Finding the biaxial strain in the (001) plane that sets the volume per atom of RuOsB4 (Pmm2)

At which biaxial strain in the (001) plane does the volume per atom of RuOsB4 (Pmm2) reach 8.808 Å³, within 0.030 Å³? Calculations with PBEsol in the unnamed plane-wave code answer this. Only the values -2, -1, 0, +1 and +2 % can be sampled in the calculations.

The search begins at +2 %, which gives 9.233 Å³. The value is too high at this point. We moved to 0 %, since stretching a crystal usually gives it more volume. The new value is 8.945 Å³. The last two runs, joined by a straight line, point to about -1.0 %. At -1 %, the nearest available setting, the result is 8.801 Å³. The value is within the tolerance. No further runs are needed. The search took three runs.

The runs are collected in the table that follows, in the order they were carried out.

\begin{tabular}{lr}
\hline
strain (\%) & volume per atom (Å³) \\
\hline
2 & 9.233 \\
0 & 8.945 \\
-1 & 8.801 \\
\hline
\end{tabular}